Among 12 crystals of three elements, we looked for a volume per atom of 31.3 Å³, within 0.8 Å³. The volume per atom was computed with PBE in the unnamed code for one candidate at a time. The mean atomic mass of each candidate is known and given in the table.

| candidate | mean atomic mass (u) |
|---|---|
| Na4Y3N (Pm-3m) | 46.6 |
| CdGeS2 (P4/mmm) | 62.3 |
| Ti3MoSi8 (P4/mmm) | 38.7 |
| ZrTi2B3 (P-6m2) | 36.6 |
| WSbSe3 (cubic perovskite) | 108.5 |
| Be3CdS2 (P4/mmm) | 33.9 |
| BeCdS4 (P4/m) | 41.6 |
| TaPtGe4 (Cm) | 111.1 |
| MgCdTe3 (R-3m) | 103.9 |
| TiB2N3 (P4/mmm) | 18.6 |
| InGe2O2 (P4/mmm) | 58.4 |
| TiTl2Te3 (C2/c) | 139.9 |

For crystals of three elements, earlier results show that the volume per atom is mostly larger where the mean atomic mass is higher. The search made use of this.

The first calculation, for Ti3MoSi8, gives 14.1 Å³. To raise the result, we chose TaPtGe4, whose mean atomic mass is higher (111.1 u). This gives 17.7 Å³. The result falls short of the target. TiTl2Te3, with its higher mean atomic mass of 139.9 u, gives 31.7 Å³. It is therefore the crystal we were looking for. The search took three runs.